The search covers 8 films that contain mercury, looking for one with an ionisation energy of 5.293 eV, within 0.020 eV. Each candidate is calculated separately with PBE in VASP.

The table shows the mean nearest-neighbour distance for every candidate, taken from earlier calculations.

```
candidate         crystal structure                   film  mean nearest-neighbour distance (Å)
Hg2TeSe(11-20)                  R3m                  4.6 Å                                2.679
ZnHg2Te3(010)                  Imm2                 20.6 Å                                2.739
ZnHgTeSe(11-20)                 R3m                  4.4 Å                                2.537
HgSe(110)               zinc blende                 20.0 Å                                2.674
ZnCdHgSe3(11-20)               P3m1                  4.3 Å                                2.511
Hg3TeS2(110)                      –  7 Å, S at the surface                                2.656
ZnHgS2(11-20)                  P3m1                  6.0 Å                                2.352
Cd4HgS5(11-20)                  R3m                  6.3 Å                                2.512
```

Earlier results for films that contain mercury show that those with a larger mean nearest-neighbour distance mostly have a lower ionisation energy. This guides the choice of the next candidate.

First up is Hg3TeS2(110), which gives 5.571 eV. The value is above the target, so the next choice is Hg2TeSe(11-20), with a larger mean nearest-neighbour distance of 2.679 Å, and it gives 5.239 eV. The result is too low. Aiming higher, we pick a candidate with a smaller mean nearest-neighbour distance, namely HgSe(110) with 2.674 Å, and obtain 5.291 eV. That is close enough to the target to end the search, after three runs, with this crystal.